### Adjustment of biaxial strain in the (001) plane to reach the required band gap of La2YCu3O6 (C2/m)

The task is to determine the biaxial strain in the (001) plane that brings the band gap of La2YCu3O6 (C2/m) to 2.529 eV within 0.004 eV. All runs use LDA in CP2K 2026.2. The crystal structures were relaxed beforehand with a different method, PBEsol. The set of permitted settings is -1.5, 0, +1.5 and +3 %. Runs outside this set are not possible.

Starting at 0 %, the calculation gives 2.490 eV. Since the result falls short of the target and a single point gives no direction, a probe at +1.5 % follows. It returns 2.464 eV.

From a straight line through the two latest results, the target falls at roughly -2.2 %. The closest available setting is -1.5 %. It yields 2.529 eV. This satisfies the tolerance, so no further runs are needed. Total: three runs.